# Electronic permittivity of SiPbO3 (cubic perovskite) as a function of biaxial strain in the (111) plane

For SiPbO3 (cubic perovskite), the biaxial strain in the (111) plane is sought at which the electronic permittivity equals 5.845, within 0.004. Calculations with PBE+D3(BJ), carried out in Quantum ESPRESSO, provide the answer. All structures used here were first relaxed with PBE. The available settings are restricted to -1.6, -0.8, 0, +0.8 and +1.6 %, and no intermediate values can be computed.

Starting at 0 %, one obtains 5.864. The value exceeds the target. One run alone does not indicate the direction of change, so a further run follows at +0.8 %, giving 5.889. According to a straight line through the last two points, the target lies at about -0.61 %. Of the available settings, -0.8 % is nearest. It yields 5.846. This result agrees with the target of 5.845 within the tolerance, and the search ends after three runs.

A complete list of the runs, arranged in the order in which they were made, is given below.

```
strain (%)  electronic relative permittivity
0                                      5.864
0.8                                    5.889
-0.8                                   5.846
```